I sought the biaxial strain in the (001) plane at which the in-plane stress of Sc2Al3InN6 (Amm2) comes to 3.81 GPa with a tolerance of 0.70 GPa, running PET-OMAD-S calculations in UPET 0.3.1 at several settings. The available data are limited to the settings -2, -1, +1 and +2 %.

At -2 %, the starting point, the result is -7.62 GPa.
The search has so far produced a value that is too low. As more stretching needs more tensile stress, the setting to try next is +1 %. Its result is 3.35 GPa.
This lies within the tolerance of the target, so I end the search here, after two runs.